# Search over biaxial strain in the (001) plane for a given maximum zone-centre phonon frequency without LO shift of Si (Cmcm)

For Si (Cmcm), the biaxial strain in the (001) plane is sought at which the maximum zone-centre phonon frequency without LO shift equals 518.4 cm⁻¹ within 1.0 cm⁻¹. The search uses PBE as implemented in GPAW. Runs may be carried out at -2.25, -1.5, -0.75 and 0 %, and at no other settings.

Starting at −1.5 % yields 536.9 cm⁻¹. That is too high, but which way to go is not yet known from one run. A trial at −0.75 % gives 527.5 cm⁻¹.

On a linear estimate from the two most recent runs, the target lies near −0.02 %. A run at 0 %, the nearest available setting, gives 518.2 cm⁻¹. With this the target of 518.4 cm⁻¹ is met to within tolerance, and no further runs are needed.